Adjusting the thickness of a film with (100) faces to obtain the required net spin moment per atom in LiMnAs (P4/nmm)

Using GPAW 26.7.0 with PBEsol, a series of runs is made to locate the thickness of a film with (100) faces at which the net spin moment per atom of LiMnAs (P4/nmm) matches 1.04 μB to within 0.02 μB. It should be borne in mind that the workflow permits runs at 3.8, 5.7, 7.6 and 9.6 Å alone.

At 9.6 Å, the starting point, the result is 0.73 μB. The first run was made at one end of the range of settings, and its value came out too low. Only settings on one side of it therefore remain, so 5.7 Å was run next, giving 0.86 μB. Continuing in the same direction, since the last step did not go far enough, a run at 3.8 Å gives 1.04 μB. That lies within tolerance of the target of 1.04 μB, and the search stops after three runs.